Searching crystals with the zinc-blende structure for a chosen maximum zone-centre phonon frequency without LO shift

The question is which of 10 crystals with the zinc-blende structure has a maximum zone-centre phonon frequency without LO shift of 292.34 cm⁻¹, within 20.00 cm⁻¹. We calculate the maximum zone-centre phonon frequency without LO shift with PBE+D3(BJ) in CP2K 2026.2, one candidate at a time.

We can start from what earlier calculations tell us, namely the bulk modulus of each candidate:

| candidate | bulk modulus (GPa) |
|---|---|
| AlAs | 72.4 |
| InAs | 54.0 |
| BAs | 135.7 |
| AgBr | 31.9 |
| AlP | 87.3 |
| InN | 126.9 |
| CdTe | 39.6 |
| AlN | 196.4 |
| AgS | 67.2 |
| AlSb | 53.4 |

For crystals with the zinc-blende structure, the bulk modulus and the maximum zone-centre phonon frequency without LO shift have mostly risen together in earlier results: a higher bulk modulus, a higher maximum zone-centre phonon frequency without LO shift. That tells us where to look next.

First we calculate InN. The result is 450.59 cm⁻¹. Since that's too high, we look for a lower bulk modulus. For AlAs the bulk modulus is 72.4 GPa, and the result is 362.22 cm⁻¹. Too high. We go to a lower bulk modulus and take InAs, whose bulk modulus is 54.0 GPa. That gives 210.63 cm⁻¹. Fitting a straight line through the last two results gives a bulk modulus near 63.9 GPa. We pick AgS, at 67.2 GPa, the nearest one left, and get 228.88 cm⁻¹. Think of it as an interval on the number line, from 67.2 GPa to 72.4 GPa. That's where the bulk modulus ought to be, given the results and the rule behind the search. Every untried candidate lies outside it. The nearest point we actually reached is AgS, at 228.88 cm⁻¹, so the search ends there.